The question for this entry: at which biaxial strain in the (111) plane does the volume per atom of TiCo4W (F-43m) reach 12.425 Å³, within 0.020 Å³? We answer it with PBE calculations in VASP 6.6.1. Only 0, +0.75, +1.5 and +2.25 % are available as settings for a run.

We start at 0 % and get 12.081 Å³. The current result is too low. It helps to recall that stretching a crystal usually gives it more volume. Following that, we moved to +1.5 %, with a result of 12.317 Å³. Drawing a straight line through the last two points puts the target near +2.19 %. So we go to +2.25 %, which gives 12.437 Å³. This is within the tolerance, and the search is complete after three runs.